## Locating the pressure at which Ti2NiMo3 (Cm) reaches a set density

The aim is to find the pressure at which Ti2NiMo3 (Cm) has a density of 8.12 g/cm³, to within 0.01 g/cm³. Calculations use PBE in VASP 6.6.1. Calculations can be done at 0, 1.5, 3 and 6 GPa only, which sets the resolution of the answer.

At 1.5 GPa, the first result is 8.06 g/cm³. The value so far is too low. Since pressure raises the density, the next run moves to 3 GPa. It gives 8.12 g/cm³. The result is close enough to 8.12 g/cm³, and no further runs are needed.